The search looks for the pressure that brings the volume per atom of InCuO2 (R-3m) to 12.822 Å³ within 0.040 Å³, using PET-OMAD-S calculations in UPET. The available settings are 0, 3, 6 and 9 GPa. Runs at other settings are not possible.

The search starts at 0 GPa with a result of 13.653 Å³. It is known that pressure lowers the volume per atom. As the value so far is too high, 6 GPa is chosen next and yields 13.072 Å³. The linear estimate from the last two runs is about 8.6 GPa. The next run uses the nearest available setting, 9 GPa, and gives 12.819 Å³. The tolerance is met, which completes the search after three runs.